The question addressed is which of 11 films that contain silicon reaches a work function of 4.27 eV, within 0.09 eV. The work function is obtained candidate by candidate from PBE calculations in SIESTA.

Earlier calculations provide the mean nearest-neighbour distance for every candidate, as given in the following table.

```
candidate          crystal structure                     film  mean nearest-neighbour distance (Å)
Ni2PdPtSi4(010)                    –  12 Å, Pd at the surface                                 2.36
TiIrSi2(010)                  P2_1/m                    8.0 Å                                 2.44
Hf2CoNiSi2(110)                    –   8 Å, Ni at the surface                                 2.40
BaSi(001)                       Cmcm                    6.2 Å                                 2.90
NiIrSi2(110)                  Pmc2_1                    8.7 Å                                 2.33
TiSi2(001)                      Cmcm                    8.9 Å                                 2.49
CaSi(001)                       Cmcm                    3.9 Å                                 2.70
SrLaNi4Si4(100)                    –   8 Å, Sr at the surface                                 2.43
TiPtSi2(010)                       –  13 Å, Pt at the surface                                 2.50
CaAlSi(11-20)                  P-6m2                    8.4 Å                                 2.70
CoNiSi2Ge2(11-20)                R3m                    5.8 Å                                 2.37
```

In earlier results for films that contain silicon, the crystals with a larger mean nearest-neighbour distance mostly have a smaller work function. The search makes use of this.

The search begins with SrLaNi4Si4(100), which gives 3.28 eV.

As the result falls short of the target, the next candidate should have a smaller mean nearest-neighbour distance. NiIrSi2(110), at 2.33 Å, is chosen and yields 4.60 eV.

A linear estimate from the last two results places the target near a mean nearest-neighbour distance of 2.35 Å. The nearest remaining candidate is Ni2PdPtSi4(010), with 2.36 Å, which yields 4.20 eV.

Accordingly, this is the crystal sought, and the search is concluded.